One at a time, 13 crystals of three elements are calculated with HSE03 in VASP until one reaches a band gap of 1.81 eV, within 0.20 eV. The crystal structures were relaxed beforehand with PBEsol. Known mean atomic masses of the candidates:

| candidate | mean atomic mass (u) |
|---|---|
| Ti3SiO8 (P2/m) | 25 |
| KAg2Sb (Heusler) | 94 |
| InAuSb2 (P-4m2) | 139 |
| BaNaP (P-62m) | 64 |
| Zr3TiO8 (Pmm2) | 37 |
| LiCoO2 (P6_3mc) | 24 |
| ZrHfSe4 (Pc) | 98 |
| Zn4Te3Se (P-4m2) | 90 |
| Sr3SbCl3 (Pm-3m) | 70 |
| AlIn2P3 (Cc) | 58 |
| NaTaO3 (R3c) | 50 |
| BaBeS2 (P3m1) | 53 |
| ZnBeS2 (P-4m2) | 35 |

Within crystals of three elements, earlier results indicate that the band gap is mostly smaller where the mean atomic mass is higher. This guides which candidate comes next.

The search starts with NaTaO3, which gives 3.88 eV. A higher mean atomic mass should lower the result, so ZrHfSe4 (98 u) follows and gives 0.79 eV. A straight line through the last two results puts the target at a mean atomic mass of about 82 u. Of the remaining candidates, Zn4Te3Se comes nearest, at 90 u, and gives 1.92 eV. This crystal is the one sought, and the search ends.